I am looking for a crystal among 11 crystals of space group R-3m whose maximum zone-centre phonon frequency without LO shift is 370.06 cm⁻¹, give or take 20.00 cm⁻¹. Each candidate is calculated separately with PET-OMat-S in UPET 0.3.1.

I collected the bulk modulus of the candidates from earlier calculations in the following table.

```
candidate   bulk modulus (GPa)
GeSn5N8                 160.94
Sr3Mn2O8                 78.32
TaNb4N5                 274.45
K4CuAs2                  15.45
Be2AlGaIr4              235.88
AlNi2Cu2                149.33
Na4HgSb2                 16.38
NiRuGe4                 120.44
ZrSn3Se8                 31.93
Hf2Nb3N5                271.10
LaPd2Si                  93.35
```

For crystals of space group R-3m, earlier results link a higher bulk modulus to a higher maximum zone-centre phonon frequency without LO shift in most cases. That guided which candidate I took. The first candidate is GeSn5N8, with a maximum zone-centre phonon frequency without LO shift of 709.67 cm⁻¹. The value lies above the target, which points to a lower bulk modulus. The next candidate is K4CuAs2, with 15.45 GPa, and it yields 308.36 cm⁻¹. A linear estimate from the last two results points to a bulk modulus near 37.82 GPa. The closest remaining crystal is ZrSn3Se8, at 31.93 GPa, which gives 221.13 cm⁻¹. With ZrSn3Se8 the result moved away from the target. So bulk modulus alone does not settle it, and I continue. Since the result is below the target, I picked a crystal with a higher bulk modulus: LaPd2Si, at 93.35 GPa. It gives 276.12 cm⁻¹. That is too low, so the next candidate should have a higher bulk modulus. I chose AlNi2Cu2, whose bulk modulus is 149.33 GPa. It gives 368.28 cm⁻¹. AlNi2Cu2 meets the target with 368.28 cm⁻¹, after five runs.